Which of 11 crystals that contain tin has a minimum direct gap of 0.806 eV, within 0.100 eV? To answer this, we run RPBE calculations in VASP, one candidate at a time. The calculations use crystal structures that we relax beforehand with PBE.

The following table gives the mean atomic mass for each candidate, which is known before the search.

<table>
<tr><th>candidate</th><th>mean atomic mass (u)</th></tr>
<tr><td>SnF2 (P4_12_12)</td><td>52.24</td></tr>
<tr><td>Ca2HfSnO6 (Amm2)</td><td>47.34</td></tr>
<tr><td>GeSn2Te3 (P-3m1)</td><td>115.47</td></tr>
<tr><td>Rb2SnF6 (P-3m1)</td><td>44.85</td></tr>
<tr><td>MoSnH2O6 (R-3)</td><td>31.27</td></tr>
<tr><td>SnO2 (P4_2/nmc)</td><td>50.24</td></tr>
<tr><td>SrSnO3 (cubic perovskite)</td><td>50.87</td></tr>
<tr><td>SnC (P6_3mc)</td><td>65.36</td></tr>
<tr><td>Si2Ge3Sn (Imm2)</td><td>65.46</td></tr>
<tr><td>ZrHf2Si4SnO16 (Immm)</td><td>38.97</td></tr>
<tr><td>Ca2TiSnO6 (Amm2)</td><td>34.27</td></tr>
</table>

The choice follows a trend from earlier results. In crystals that contain tin, the minimum direct gap is mostly smaller when the mean atomic mass is higher.

For the first candidate, Si2Ge3Sn, we obtain 0.349 eV. With the result below the target, we turn to a lower mean atomic mass. The candidate SnC has a mean atomic mass of 65.36 u and gives 0.706 eV. The search stops here, after two runs, because this crystal meets the target closely enough.